# Finding the biaxial strain in the (11-20) plane that gives TiSiC2 (P3m1) a wanted density

Using PBEsol in GPAW 26.7.0, the density of TiSiC2 (P3m1) is calculated at several values of the biaxial strain in the (11-20) plane until it comes to 3.63 g/cm³, within 0.01 g/cm³. The available settings are -0.8, 0, +0.8 and +1.6 %. Runs at other values are not possible.

Starting at 0 %, the value comes out as 3.60 g/cm³.

Current value: too low. Because stretching a crystal usually lowers its density, the search moves toward -0.8 %. Result: 3.63 g/cm³. Since this lies within the tolerance, the setting is accepted and the search ends.